Search among elemental crystals for a given elastic constant C12

Among 12 elemental crystals, the search is for one with an elastic constant C12 of 106.1 GPa within 5.0 GPa, using PET-OMat-S calculations in UPET, one candidate at a time.

The table below lists the mean nearest-neighbour distance for each candidate, taken from earlier calculations.

| candidate | structure | mean nearest-neighbour distance (Å) |
|---|---|---|
| Rh | Fd-3m | 2.66 |
| Cu | bcc | 2.49 |
| Al | hcp | 2.82 |
| Na | bcc | 3.63 |
| Ge | fcc | 3.01 |
| Nb | bcc | 2.87 |
| Mg | R-3m | 3.17 |
| Zr | P6/mmm | 2.99 |
| C | diamond | 1.55 |
| Fe | hcp | 2.41 |
| Tl | bcc | 3.44 |
| Gd | hcp | 3.56 |

Among elemental crystals, a larger mean nearest-neighbour distance has mostly gone with a lower elastic constant C12 in earlier results. The choice of candidates follows this trend.

A first calculation, for Na, yields an elastic constant C12 of 7.4 GPa. With the result too low, Rh is chosen for its smaller mean nearest-neighbour distance of 2.66 Å. It yields 174.6 GPa. From a linear estimate through the last two results, the target lies near a mean nearest-neighbour distance of 3.06 Å. The closest remaining candidate is Ge, at 3.01 Å, which gives 62.1 GPa. According to a straight line through the last two points, a mean nearest-neighbour distance of about 2.87 Å should meet the target. The closest remaining choice, Nb at 2.87 Å, gives 144.8 GPa. The last two results, joined by a straight line, point to a mean nearest-neighbour distance near 2.94 Å. Next is Zr, whose mean nearest-neighbour distance of 2.99 Å is closest, and it gives 82.4 GPa. Here the screening comes to an end with no hit. The rule behind the search, together with the results so far, calls for a mean nearest-neighbour distance between 2.87 Å and 2.99 Å, and the list of untried candidates holds none in that range. With 82.4 GPa, the value for Zr was the closest.